Find which of 12 antimony-doped crystals that contain germanium has a substitution energy within 0.10 eV of 1.19 eV. Each candidate is calculated in turn, using r2SCAN in GPAW. From earlier calculations, the changes in volume per atom of the candidates are as follows.

```
candidate	crystal structure	defect	change in volume (%)
Ge2SiN4	I-42d	Sb-doped, cell of 28 atoms	3.3
Si3Ge2Sn2C3	P3m1	Sb-doped, cell of 30 atoms	0.6
Si3Ge3N8	P31c	Sb-doped, cell of 28 atoms	2.8
Si3Ge2	R-3m	Sb-doped, cell of 30 atoms	1.5
HfGe5N8	I-4	Sb-doped, cell of 28 atoms	2.9
Si7Ge	R3	Sb-doped, cell of 32 atoms	1.2
SiGe7	Pmn2_1	Sb-doped, cell of 32 atoms	2.7
Si3GeSnC3	P3m1	Sb-doped, cell of 32 atoms	0.1
YAl2Ge2	P-3m1	Sb-doped, cell of 30 atoms	2.1
SiGe2C3	Cm	Sb-doped, cell of 36 atoms	1.8
SiGe6Sn	P3m1	Sb-doped, cell of 32 atoms	0.4
Si5Ge9	R3m	Sb-doped, cell of 42 atoms	1.5
```

For antimony-doped crystals that contain germanium, earlier results show the substitution energy is mostly higher where the change in volume per atom is larger. That points the way.

The calculation for Sb-doped Si3Ge3N8, taken first, gives 3.81 eV. Too high. We therefore take Sb-doped SiGe6Sn, whose change in volume per atom is smaller (0.4 %), and obtain 0.54 eV. From the last two results, a straight line places the target at about 0.9 % in change in volume per atom. We take Sb-doped Si7Ge (1.2 %) and obtain 0.61 eV. Too low, so Sb-doped SiGe2C3 is tried next, with its larger change in volume per atom of 1.8 %. Result: 2.30 eV. Since the value exceeds the target, we choose a smaller change in volume per atom: Sb-doped Si3Ge2 (1.5 %), which gives 1.17 eV. The target of 1.19 eV is met by Sb-doped Si3Ge2 (1.17 eV), after five runs.